# Finding the share of Si replaced by Hf that gives Si2GeSnO8 (Imm2) a wanted density

Using SevenNet-l3i5 in SevenNet, we calculate the density of Si2GeSnO8 (Imm2) at several values of the share of Si replaced by Hf until it reaches 6.13 g/cm³, within 0.10 g/cm³. Here the available settings are 0, 25, 50, 75 and 100 %, and results exist for no others.

At 0 %, the first run gives a value of 5.44 g/cm³. We started at one end of the available settings, and the value there is too low. Only the settings on the opposite side can help, so the next run uses 25 % and yields 6.13 g/cm³. With this result inside the tolerance, the search is finished.